Suppose we need the mean nearest-neighbour distance of Cs2BrCl (P4/mmm) to be 3.60 Å, within 0.01 Å. We find the biaxial strain in the (001) plane that achieves this by calculating with PBEsol in GPAW at one setting after another. Keep in mind that the search is limited to the settings 0, +1.2, +2.4 and +3.6 %, because runs can only be carried out at these.

At 0 %, the starting point, the calculation yields 3.58 Å. The result so far is too low. Since stretching a crystal usually moves its atoms apart, the next setting should lie on the side that corrects this, so we ran +2.4 %, which gave 3.63 Å.

Drawing a straight line through the last two results, we expect the target near +1.0 %. We take the closest setting we can, +1.2 %, and get 3.60 Å. This meets the target within the tolerance, and the search stops here. All together, three runs were made.